Using PBEsol in ABINIT, we calculate the band gap of 13 crystals that contain indium, one at a time, until we find one at 1.373 eV within 0.090 eV.

Here are the values of formation energy for the candidates, known from earlier calculations.

\begin{tabular}{lrr}
\hline
candidate & structure & formation energy (eV/atom) \\
\hline
Sc3GaIn2N6 & P2/m & -0.97 \\
Al3InB2P6 & Cm & -0.27 \\
Al2GaInP4 & Pmm2 & -0.43 \\
ZnIn2 & fluorite & 0.04 \\
Ga3InP4 & Cm & -0.34 \\
CsRbIn2Cl6 & F-43m & -1.49 \\
Al5InN6 & P4/mmm & -1.02 \\
Y3ScAl4In4N12 & P3m1 & -0.91 \\
InAuO & P4/mmm & 0.04 \\
InNiCu & P3m1 & -0.02 \\
In3P2N & Imm2 & -0.06 \\
ZnIn4CdO8 & F-43m & -1.51 \\
Al2GaInO6 & P-3m1 & -2.39 \\
\hline
\end{tabular}

Earlier results show that, for crystals that contain indium, the band gap is mostly smaller where the formation energy is higher. This is the rule we use to pick candidates. The search opens with Al3InB2P6, whose calculated band gap is 0.310 eV. Too low. The next candidate should have a lower formation energy, so we pick Al5InN6, with -1.02 eV/atom, and get 2.251 eV. Drawing a straight line through the last two results, we expect the target near a formation energy of -0.68 eV/atom. The closest remaining candidate is Y3ScAl4In4N12, at -0.91 eV/atom, which gives 1.509 eV. We are too high, which points to a crystal with a higher formation energy. With -0.43 eV/atom, Al2GaInP4 fits, and it gives 1.414 eV. That makes this crystal the one we wanted, and the search is done.